This section determines, by calculation with PBEsol in VASP 6.6.1, the biaxial strain in the (001) plane that gives Al2Ga2Sb3P (Pm) a volume per atom of 26.60 Å³ to within 0.04 Å³. At settings other than 0, +0.75, +1.5 and +2.25 %, no runs could be done.

At +0.75 %, the first calculation yields 26.90 Å³.

It is known that stretching a crystal usually gives it more volume. With the current value too high, the search therefore moves to 0 %, where the result is 26.62 Å³.

With this value the tolerance is met, and the search is complete.